### Finding the pressure that gives PbAs2S4 (Pnma) a chosen minimum direct gap

The target is a minimum direct gap of 0.74 eV for PbAs2S4 (Pnma), within 0.01 eV, and the variable to adjust is the pressure. Each run was a calculation with PBE in VASP. It should be said that runs could only be carried out at 0, 2, 4 and 8 GPa, and no intermediate settings were considered.

The search began with a run at 4 GPa, giving 0.83 eV. The result is too high, and a second point is needed to know which way to go. At 8 GPa the value is 0.74 eV. As this falls within the tolerance, no further runs were needed.